Question: which of 12 crystals that contain oxygen has a band gap of 6.604 eV, within 0.200 eV? Method: r2SCAN+D4 in VASP, one candidate per run. The crystal structures had been relaxed with r2SCAN before these calculations.

The mean atomic mass is available for all candidates before the search. The list follows.

| candidate | structure | mean atomic mass (u) |
|---|---|---|
| SrHgO2 | Pnma | 80.05 |
| ZnCd5O6 | P-3m1 | 60.29 |
| ZnCdCu2O4 | Pm | 46.11 |
| InGaZnO4 | R3m | 44.85 |
| SrMgO2 | Pnma | 35.98 |
| MgZnCd2O4 | Amm2 | 47.31 |
| KGaTeO | Pmm2 | 63.10 |
| ZnCuO2 | I4_1/amd | 40.23 |
| SrSO3 | P2_1/m | 33.54 |
| SiO2 | rutile | 20.03 |
| LaCO | C2/m | 55.64 |
| SrCaC2O6 | Pmc2_1 | 24.77 |

The choice is guided by earlier results for crystals that contain oxygen. In these, a higher mean atomic mass mostly comes with a smaller band gap.

The first candidate is ZnCuO2. Its band gap comes out at 0.000 eV. Too low. SrCaC2O6 is chosen next for its lower mean atomic mass of 24.77 u. The result is 5.466 eV. The last two points, joined by a straight line, reach the target near a mean atomic mass of 21.55 u. SiO2 is the nearest candidate left (20.03 u). It gives 6.483 eV. This crystal is the match. The search took three runs.